Target for this series: a minimum direct gap of 2.510 eV for BiSbO4 (C2/c), within 0.020 eV, by adjusting the biaxial strain in the (001) plane. Calculations are done with PBEsol in GPAW. No settings other than -1, 0, +1 and +2 % could be computed in this series.

The series began at +2 %, with a result of 2.385 eV. Since the first run already sat at the end of the range and fell short of the target, the only settings left to test are on the opposite side. Setting +1 % was taken next and gave 2.498 eV. This result falls within the accepted tolerance around the target of 2.510 eV. No further setting was tested.